Which of 15 crystals of space group Pm that contain sulfur had a minimum optical phonon frequency of 49.32 cm⁻¹, to within 2.00 cm⁻¹, was determined by calculating one candidate at a time with PET-OMat-S in UPET.

The following table gives the mean nearest-neighbour distance of the candidates, as found in earlier calculations.

```
candidate     mean nearest-neighbour distance (Å)
Nb2FeCoS2                                  2.3366
ZnHg5Se5S                                  2.6136
GaCuTeS                                    2.3936
ZnCu3Se3S                                  2.3259
Al4SeS3                                    2.3367
Nb2InCoS2                                  2.3593
MgZnCd2S4                                  2.4428
GaAuTeS                                    2.4892
Mg2ZnCdS4                                  2.4256
Zn3CdSO3                                   2.0629
Cd4Te2SeS                                  2.6782
Zn2Hg2TeSeS2                               2.4691
Ge2TeS                                     2.5579
Cd3PbSe2S2                                 2.6271
Ge3PbTe2SeS                                2.7147
```

The choice of candidates followed earlier results for crystals of space group Pm that contain sulfur, in which a larger mean nearest-neighbour distance mostly came with a lower minimum optical phonon frequency.

Calculation began with Cd4Te2SeS, whose minimum optical phonon frequency came out at 25.00 cm⁻¹. A result that low called for a smaller mean nearest-neighbour distance. The next candidate, Zn2Hg2TeSeS2, with a mean nearest-neighbour distance of 2.4691 Å, gave 23.65 cm⁻¹. Zn2Hg2TeSeS2 did not follow the expected trend. Its result lay further from the target, showing that more than the mean nearest-neighbour distance mattered, and the search continued from there. Since the value was below the target, the search moved to a smaller mean nearest-neighbour distance with ZnCu3Se3S, at 2.3259 Å, which gave 49.87 cm⁻¹. With this result, the crystal that had been sought was found after three runs.